This page records a search among 13 crystals of space group P1 that contain tellurium for a formation energy of -0.26 eV/atom (tolerance 0.03 eV/atom). Calculations were done one by one with PBEsol in GPAW. From earlier calculations I have the mean nearest-neighbour distance for every candidate:

```
candidate,mean nearest-neighbour distance (Å)
LiZnPTe3Se,2.417
Al3GaTeSeS2,2.370
GeSnBi2Te5,2.937
Ga2In6Te6SeS,2.875
Li2AlGaTeSe3,2.466
TeSe5,2.488
Te5Se,2.796
GeSnSb2Te5,2.920
AlGa3TeSeS2,2.379
LiZnPTeSe3,2.334
ZnCd2Hg3Te6,2.732
Li2AlGaTe2Se2,2.503
Ga4Te3Se2S,2.449
```

For crystals of space group P1 that contain tellurium, earlier results point to a pattern: a larger mean nearest-neighbour distance usually comes with a higher formation energy. That is what I went by here.

For GeSnSb2Te5, the first one I calculated, the formation energy is -0.10 eV/atom. Above the target, so I went to a smaller mean nearest-neighbour distance. Te5Se (2.796 Å) gives 0.00 eV/atom. Te5Se did not follow the rule of thumb and moved away from the target, so mean nearest-neighbour distance alone does not decide it. The search goes on. Since the result is above the target, I picked Li2AlGaTe2Se2, with a smaller mean nearest-neighbour distance of 2.503 Å. Its result is -0.78 eV/atom. By a straight line through the two latest results, the target lies near a mean nearest-neighbour distance of 2.698 Å. So next is ZnCd2Hg3Te6, at 2.732 Å: -0.27 eV/atom. This is the crystal I was looking for, so the search ends here.